I wanted to find which of 11 crystals of two elements has a minimum direct gap of 6.7 eV, within 0.2 eV, calculating the minimum direct gap for one candidate at a time with HSE06 in the unnamed plane-wave code.

Known mean atomic mass of the candidates:

| candidate | mean atomic mass (u) |
|---|---|
| HfO2 (Pca2_1) | 70.16 |
| BeO (rock salt) | 12.51 |
| SiO2 (Pa-3) | 20.03 |
| TiO2 (P4_2/mnm) | 26.62 |
| SiO2 (P4_12_12) | 20.03 |
| ZnTe (zinc blende) | 96.49 |
| Rb2O (antifluorite) | 62.31 |
| SiO2 (C222_1) | 20.03 |
| Ga2O3 (C2/m) | 37.49 |
| Al2Se3 (I4_1md) | 58.18 |
| SrO (rock salt) | 51.81 |

Among crystals of two elements, earlier results indicate that a higher mean atomic mass usually comes with a smaller minimum direct gap. This tells me which candidate to try.

I started with HfO2 and obtained 6.4 eV. To bring the value up, I picked Al2Se3, with a lower mean atomic mass (58.18 u), and got 3.5 eV. For Al2Se3 the value moved the wrong way, so the mean atomic mass is only a rough guide. The search continued. To bring the value up, I picked TiO2, with a lower mean atomic mass (26.62 u), and got 3.4 eV. Contrary to the rule of thumb, TiO2 lies further from the target. The mean atomic mass is evidently not all that counts, and I went on with further candidates. Since the value falls short of the target, I took BeO, whose mean atomic mass is lower at 12.51 u. The result was 10.8 eV. The result is above the target. Next came SiO2 (Pa-3), with a higher mean atomic mass of 20.03 u, which gave 6.6 eV. That matches the target of 6.7 eV within the tolerance, so this is the crystal I was after.